### Finding the strain along [110] under uniaxial stress that gives TiAl (P4/nmm) a wanted Fermi velocity

We want the Fermi velocity of TiAl (P4/nmm) to be 3.06 ×10⁵ m/s, within 0.01 ×10⁵ m/s, and vary the strain along [110] under uniaxial stress to get there. The calculations use RPBE in the unnamed code. Possible runs are restricted to the settings 0, +1, +2 and +3 %.

We start at 0 % and obtain 3.16 ×10⁵ m/s. Next run: +1 %, which gives 3.15 ×10⁵ m/s. It was chosen because the first run used a setting at one end of the range and gave too high a value, so all remaining candidates lie on one side.

Not far enough yet. The next setting, +2 %, lies further in the same direction and gives 3.11 ×10⁵ m/s. A linear estimate through the two latest runs points to about +3.2 %. Taking the nearest setting, +3 %, we obtain 3.06 ×10⁵ m/s. This is within the tolerance, so the search stops here.